We look for the thickness of a film with (11-20) faces that brings the band gap of GaInF6 (R-3) to 3.26 eV within 0.04 eV, calculating with PBEsol in the unnamed plane-wave code. We can perform runs at 5.2, 7.8, 10.3 and 12.9 Å, but at no other settings.

The first run, at 12.9 Å, gives 3.15 eV.

At the outer end of the range, the first run fell short of the target. This leaves one direction open, and the protocol continues with 10.3 Å. The value obtained there is 3.27 eV. With this the target of 3.26 eV is met within the tolerance, and the search is complete.